# A screen of crystals of space group I-4m2 that contain antimony by maximum zone-centre phonon frequency without LO shift

The question here is which of 11 crystals of space group I-4m2 that contain antimony reaches a maximum zone-centre phonon frequency without LO shift of 169 cm⁻¹, give or take 8 cm⁻¹. We calculated the maximum zone-centre phonon frequency without LO shift one candidate at a time, using PBE in the unnamed plane-wave code. Earlier calculations give us the volume per atom of each candidate, listed in the following table.

\begin{tabular}{lr}
\hline
candidate & volume per atom (Å³) \\
\hline
GaIn4Sb3As2 & 32.342 \\
In5BiSb4 & 37.229 \\
Tl5BiSb4 & 39.989 \\
GeBiSbTe4 & 33.197 \\
In3SbP2 & 29.633 \\
Ga5BiSb4 & 30.671 \\
GeBiSbSe4 & 27.413 \\
GeBiSbS4 & 24.265 \\
AlGa4Sb5 & 30.042 \\
Al5BiSb4 & 30.738 \\
Al3SbAs2 & 25.596 \\
\hline
\end{tabular}

Previous results for crystals of space group I-4m2 that contain antimony suggest that the volume per atom and the maximum zone-centre phonon frequency without LO shift tend to move in opposite directions: a larger volume per atom mostly means a lower maximum zone-centre phonon frequency without LO shift. We let this guide our choice.

First we calculated Tl5BiSb4: 129 cm⁻¹. That falls short of the target. Moving to a smaller volume per atom, we tried In5BiSb4 at 37.229 Å³, which gives 168 cm⁻¹. So this is the crystal we were looking for.